# The ionisation energy of SiC (single layer) as a function of share of Si replaced by Ge, and where it meets the target

To see at which share of Si replaced by Ge SiC (single layer) attains an ionisation energy of 5.00 eV, within 0.01 eV, we run a sequence of calculations with revTPSS in VASP 6.6.1. For the structures themselves we relied on a previous relaxation with PBE. The calculations are limited to a fixed set of settings, namely 0, 25, 50, 75 and 100 %, and no values in between are available.

A first run at 50 % yields 4.96 eV.

We are too low, but one run does not show which direction raises the value. A second run at 100 % gives 4.88 eV.

From a linear estimate based on the last two runs, the target should lie near 25 %. The run at 25 %, as close as the settings allow, gives 5.00 eV.

The result is close enough to the target of 5.00 eV, and no further runs are needed.